### Al2GaIn3Sb6 (Cm): finding the biaxial strain in the (100) plane that gives the wanted density

We look for the biaxial strain in the (100) plane at which the density of Al2GaIn3Sb6 (Cm) reaches 5.32 g/cm³, within 0.01 g/cm³, and answer this with PET-OMAD-S+D3(BJ) calculations in UPET. At present the workflow accepts just the settings -0.8, 0, +0.8 and +1.6 %.

We begin with a run at 0 %, which gives 5.43 g/cm³. The result so far is too high. Since stretching a crystal usually lowers its density, the search moves to +0.8 %, which gives 5.37 g/cm³. A straight line through the last two runs reaches the target at about +1.47 %. The nearest available setting is +1.6 %, and it gives 5.32 g/cm³. The value is close enough to 5.32 g/cm³, so no further runs follow.